For YMn6Sn6 (P6/mmm), the strain along [0001] under uniaxial stress is sought at which the maximum atomic spin moment comes to 3.134 μB, within 0.009 μB. Each run is a calculation with SCAN in VASP 6.6.1. The crystal structures had been relaxed beforehand with PBE. The set of settings at which calculations were possible is limited to -1.2, 0, +1.2 and +2.4 %.

The first calculation, at 0 %, gives 3.197 μB. Being too high, the first value calls for a second run, since the appropriate direction cannot be inferred from one result. At +2.4 %, the value is 3.317 μB.

A straight line through the preceding two runs meets the target at approximately −1.3 %. Since −1.2 % is the nearest setting available, the calculation is made there, giving 3.139 μB. The result is therefore within the tolerance, and the search concludes.